Arsenic-doped crystals that contain selenium screened for change in volume per atom

Which of 11 arsenic-doped crystals that contain selenium has a change in volume per atom of -1.039 % within 0.040 %? Candidates are calculated one after the other with rev-vdW-DF2 in Quantum ESPRESSO. Values of distance to the site's neighbours for each candidate, from earlier calculations, are listed below.

```
candidate    crystal structure                                                              defect  mean distance to neighbours (Å)
Zr2Se3S                   P3m1                                          As-doped, cell of 24 atoms                            2.678
WMoTe2SeS                 P3m1                                          As-doped, cell of 24 atoms                            2.533
Mo2Te3Se                  P3m1                                          As-doped, cell of 24 atoms                            2.553
WMo2Se2S4                 P3m1                                          As-doped, cell of 36 atoms                            2.549
NbWMo2Se8                P-6m2                                          As-doped, cell of 36 atoms                            2.554
TiMoTe2Se2                P3m1                                          As-doped, cell of 24 atoms                            2.503
MoSeS                    P-6m2  As-doped, +2% biaxial strain in the (0001) plane, cell of 24 atoms                            2.517
CrWSe2S2                  P3m1                                          As-doped, cell of 24 atoms                            2.448
SnBiSbSe4                  R3m                                          As-doped, cell of 28 atoms                            2.979
Pt3Te2Se2S2               P3m1                                          As-doped, cell of 36 atoms                            2.547
HfTaSe4                  P-3m1                                          As-doped, cell of 24 atoms                            2.647
```

Among arsenic-doped crystals that contain selenium, a larger distance to the site's neighbours has mostly been found together with a smaller change in volume per atom in earlier results. This trend is used to select candidates.

The first candidate is As-doped Mo2Te3Se. Its change in volume per atom comes out as -0.891 %.

Above target. Next is As-doped NbWMo2Se8, with a larger distance to the site's neighbours (2.554 Å). Result: -0.438 %.

For As-doped NbWMo2Se8, the value shifted in the wrong direction. The distance to the site's neighbours therefore does not determine the result alone, and further candidates are needed. Since the value is above the target, As-doped Zr2Se3S is chosen next for its larger distance to the site's neighbours of 2.678 Å. It yields -1.403 %.

A straight line through the last two results puts the target at a distance to the site's neighbours of about 2.631 Å. Of the remaining candidates, As-doped HfTaSe4 comes nearest (2.647 Å), and it gives -1.031 %.

With this result the target of -1.039 % is met. This is the crystal sought.